**Screening crystals that contain zirconium for a chosen formation energy**

We now ask which of 14 crystals that contain zirconium has a formation energy of −1.0064 eV/atom, within 0.0500 eV/atom, calculating the formation energy for one candidate at a time with PBE+D3(BJ) in GPAW. Before starting, we list the mean nearest-neighbour distance of each candidate, which is known from earlier calculations.

| candidate | structure | mean nearest-neighbour distance (Å) |
|---|---|---|
| ZrVSe2S2 | Pm | 2.458 |
| Zr2HfTeSe5 | Cm | 2.687 |
| Zr2TiSnTe8 | P2/m | 2.818 |
| ZrHf2Se3S3 | Cm | 2.582 |
| ZrMoPBr | Pmm2 | 2.568 |
| Zr2TiSe3S3 | R3 | 2.507 |
| ZrPtS4 | P3m1 | 2.472 |
| ZrCl4 | C2/c | 2.393 |
| ZrHf2Se6 | C2/m | 2.669 |
| Zr2I3Br3 | Pm | 2.770 |
| ZrTeSe | P-6m2 | 2.800 |
| ZrHf2NbTe8 | P-3m1 | 2.850 |
| ZrSnS4 | P3m1 | 2.566 |
| ZrSnO4 | P-3m1 | 2.111 |

Our choice is guided by earlier results for crystals that contain zirconium, in which a larger mean nearest-neighbour distance mostly went along with a higher formation energy. We start with ZrHf2Se6, whose formation energy comes out as −1.3406 eV/atom. As the last result is too low, we pick ZrTeSe, whose mean nearest-neighbour distance of 2.800 Å is larger, and find −0.9733 eV/atom. With this result inside the tolerance, we have found the crystal we were looking for.